# Target density of states near the Fermi level for Ti2O (CdI2 type): search over the thickness of a film with (10-10) faces

Calculations with r2SCAN in the unnamed code are used to find at which thickness of a film with (10-10) faces the density of states near the Fermi level of Ti2O (CdI2 type) comes to 1.20 states/eV per atom, within 0.03 states/eV per atom. Runs are possible only at 7.7, 10.3, 12.9 and 15.5 Å.

A first calculation at 15.5 Å yields 0.88 states/eV per atom. The starting setting was at the edge of the range, and its value is too low. So the search can only move one way. Next is 10.3 Å, with a result of 1.20 states/eV per atom. This is within the tolerance, so the search ends.